Which biaxial strain in the (0001) plane gives LaYO3 (P-3m1) the minimum direct gap we want?

Calculations with HSE06@PBE, run in GPAW, are used here to find the biaxial strain in the (0001) plane that brings the minimum direct gap of LaYO3 (P-3m1) to 5.713 eV within 0.020 eV. The atoms sit where a prior relaxation with LDA placed them. Not every setting is open to calculation. Runs can be carried out at 0, +1.2, +2.4 and +3.6 % only.

The search opens at +3.6 %, with a result of 5.431 eV. A shortfall at the very edge of the range tells us where not to look. The search therefore continues on the one remaining side with +1.2 %, which returns 5.770 eV. Since +1.2 % and +3.6 % bracket the target, +2.4 %, which lies between them, comes next. The result is 5.671 eV. Neither +1.2 % nor +2.4 % lands within the tolerance, although these neighbouring settings give results on either side of 5.713 eV. The nearer one is +2.4 %, with 5.671 eV. Interpolating in a straight line, the target would be reached at about +1.9 %.